Which of 10 films with (0001) faces has a work function of 4.47 eV, within 0.05 eV? To answer this, PBEsol calculations in VASP were run for one candidate at a time. The table below records the mean nearest-neighbour distance of each candidate, taken from earlier calculations.

```
candidate         crystal structure                     film  mean nearest-neighbour distance (Å)
Ni(0001)                        hcp                   18.1 Å                                2.438
Mg3Ag(0001)                       –  12 Å, Ag at the surface                                2.943
Ni2Au(0001)                       –  12 Å, Au at the surface                                2.442
Mg3Sn(0001)                P6_3/mmc                   15.6 Å                                3.107
Ta2Co9Mo(0001)                 R-3m                   12.3 Å                                2.447
Co(0001)                        hcp                   17.8 Å                                2.410
Te(0001)                     P3_121                   10.0 Å                                2.801
MgNi4S6(0001)                   R-3                   16.0 Å                                2.257
Mg15Zn2Ag3(0001)                  –  12 Å, Zn at the surface                                2.975
NiPt2(0001)                       –  13 Å, Pt at the surface                                2.574
```

Earlier data on films with (0001) faces linked a larger mean nearest-neighbour distance with a smaller work function in most cases. This relation, limited to films with (0001) faces, directed the search. First, Ni2Au(0001) was calculated. Its work function came out as 5.10 eV. The result lay above the target. The next candidate, Te(0001), had a larger mean nearest-neighbour distance (2.801 Å) and gave 4.46 eV. With this result inside the tolerance, the crystal was identified and no further candidates were examined. The search used two runs.